Reaching a target mean nearest-neighbour distance for MgAuSb (half-Heusler) by varying the biaxial strain in the (001) plane

We look for the biaxial strain in the (001) plane that brings the mean nearest-neighbour distance of MgAuSb (half-Heusler) to 2.7933 Å, with a tolerance of 0.0010 Å. The calculations use PBEsol as implemented in VASP 6.6.1. Runs are only possible at the following settings: -2, -1, 0, +1 and +2 %.

The search begins at +1 %, with a result of 2.8001 Å. It is well established that stretching a crystal usually moves its atoms apart. With the current value too high, the sensible next choice is -1 %, and it yields 2.7868 Å. From a linear estimate based on the last two runs, the target lies at about 0.0 %. Running at 0 %, the nearest available setting, yields 2.7932 Å. Since this lies within the tolerance, no further runs are needed.

All runs mentioned above appear in the table below, arranged in the order in which they were performed.

```
strain (%)  mean nearest-neighbour distance (Å)
1                                        2.8001
-1                                       2.7868
0                                        2.7932
```